## Choosing the biaxial strain in the (100) plane for a target density in HfTi3N4 (Cmmm)

This section looks for the biaxial strain in the (100) plane that brings the density of HfTi3N4 (Cmmm) to 7.61 g/cm³ within 0.01 g/cm³. Each run is a PET-OMat-S calculation in UPET. The available settings are 0, +1, +2 and +3 %. Nothing in between can be computed.

Our starting point is 0 %, with a result of 7.70 g/cm³.

A value that is too high has to be corrected, and because stretching a crystal usually lowers its density, the correction means going to +2 %. That run gives 7.50 g/cm³.

The linear estimate from the last two runs is about +0.9 %. At +1 %, the nearest available setting, we get 7.61 g/cm³.

This is within the tolerance of the target, so the search stops here.